Here the strain along [111] under uniaxial stress is varied until the band gap of CdS (zinc blende) comes to 1.994 eV, allowing 0.006 eV either way. Each run is an HSE06@PBE calculation in GPAW. All structures used here come from an earlier relaxation with PBEsol. Only the following settings can be run: 0, +1.2, +2.4 and +3.6 %.

I started at 0 %, which gives 2.026 eV. At an end of the range, the first value was too high. There is nothing further out to try, so the search steps inward to +2.4 %, where the value is 1.948 eV. A linear estimate based on the last two runs suggests +1.0 %. The closest setting is +1.2 %, and the calculation there gives 1.991 eV. This is within tolerance. The answer is +1.2 %, with 1.991 eV against the target of 1.994 eV, found in three runs.